Screening crystals that contain hafnium for a target minimum direct gap

We searched among 17 crystals that contain hafnium for one with a minimum direct gap of 4.143 eV, within 0.100 eV, calculating the minimum direct gap with LDA in GPAW 26.7.0 for one candidate at a time. The table below lists the formation energy of each candidate, as known from earlier calculations.

| candidate | structure | formation energy (eV/atom) |
|---|---|---|
| K2HfWF12 | Cmmm | −3.27 |
| HfPbBi2O6 | R3 | −2.07 |
| Hf2CN4 | P-3m1 | −1.39 |
| HfTl4SnF12 | P-3m1 | −2.71 |
| BaHf2PbO6 | P4/mmm | −3.25 |
| Zr3HfO8 | C222 | −3.82 |
| HfSnPb2O6 | P4/mmm | −2.24 |
| HfPbO3 | R3m | −2.83 |
| HfSiC2 | P6_3mc | −0.01 |
| ZrHfO4 | I-4m2 | −3.82 |
| HfO2 | P4_2/nmc | −3.87 |
| SrHfTiPbO6 | F-43m | −3.15 |
| BaSrHfTiO6 | F-43m | −3.59 |
| Sr2HfTiO6 | I4/m | −3.62 |
| ZrHfPb2O6 | P4mm | −2.81 |
| HfPdPb | half-Heusler | −0.54 |
| Sr2HfSnO6 | I4/m | −3.18 |

The choice of candidates was guided by earlier results for crystals that contain hafnium, in which a higher formation energy mostly goes together with a smaller minimum direct gap.

1. The initial calculation, for HfO2, gives 4.610 eV.
2. The value exceeds the target, and we therefore selected K2HfWF12, whose formation energy of −3.27 eV/atom is higher. Its calculation gives 2.324 eV.
3. This is below the target, so we turned to a crystal with a lower formation energy, namely Zr3HfO8 (−3.82 eV/atom), which gives 4.103 eV.

This crystal is therefore the one sought, and the search ended after three runs.